For ZnPt (P4/mmm), which pressure brings the density to 15.464 g/cm³, within 0.050 g/cm³? We calculate it with PBE, using VASP 6.6.1. The settings we can actually compute are 0, 3, 6, 9 and 12 GPa, and no others.

At 0 GPa the result is 14.790 g/cm³.

The value so far is too low. Since pressure raises the density, the next setting to try is 6 GPa, and it gives 15.267 g/cm³.

Drawing a line through the last two points puts the target near 8.5 GPa. We take 9 GPa, the closest option, and get 15.485 g/cm³.

That lands within the tolerance around the target 15.464 g/cm³, and we stop.

Here are all of those runs together, in the order we ran them.

```
pressure (GPa)  density (g/cm³)
0                        14.790
6                        15.267
9                        15.485
```